Screening crystals of two elements for a given elastic constant C44

Which of 9 crystals of two elements has an elastic constant C44 of 19 GPa, within 2 GPa? The elastic constant C44 is calculated with PET-MAD-S 1.6 in UPET 0.3.1, one candidate at a time. From previous calculations, the mean nearest-neighbour distances of the candidates are:

```
candidate           mean nearest-neighbour distance (Å)
Cu3Ge (Cu3Au type)                                 2.60
HfC (zinc blende)                                  2.18
Nb2Mo (P-3m1)                                      2.80
AlSb (zinc blende)                                 2.68
V2Ga (I4/mmm)                                      2.58
LuMg (WC type)                                     3.32
RhRu3 (P-6m2)                                      2.64
YAs (rock salt)                                    2.91
WN (wurtzite)                                      1.97
```

To choose among the candidates, we use what earlier results show for crystals of two elements: a larger mean nearest-neighbour distance mostly comes with a lower elastic constant C44. The first candidate is V2Ga, with an elastic constant C44 of 84 GPa. That is above the target, so the next candidate has a larger mean nearest-neighbour distance: LuMg, at 3.32 Å. It gives 18 GPa. The result is within the tolerance. This is the crystal we were searching for.